Target: a Young's modulus of 247.3 GPa, within 8.0 GPa. Candidates: 9 crystals of three elements. Each is calculated in turn with PET-OMat-S, using UPET.

From earlier calculations, the candidates have the following volumes per atom:

| candidate | structure | volume per atom (Å³) |
|---|---|---|
| NaCdSb | P4/nmm | 28.44 |
| FeNiB | Ima2 | 8.92 |
| Y2InN3 | C2/m | 14.21 |
| GaIn2P3 | P3m1 | 24.58 |
| TaNbW2 | Cmm2 | 17.13 |
| CrCuS2 | R-3m | 18.57 |
| Mn2AlAu | Pmmm | 14.84 |
| Fe3CoB4 | C222_1 | 7.94 |
| AlCoCu | P3m1 | 12.39 |

The choice uses a trend from earlier results for crystals of three elements: where the volume per atom is larger, the Young's modulus is mostly lower. The search starts with AlCoCu, which gives 139.5 GPa. Too low, so next a crystal with a smaller volume per atom: Fe3CoB4, at 7.94 Å³. It gives 341.1 GPa. A linear estimate puts the target at a volume per atom of about 10.01 Å³. FeNiB, at 8.92 Å³, is the nearest remaining candidate and gives 251.8 GPa. This is the crystal sought, and the search stops here after three runs.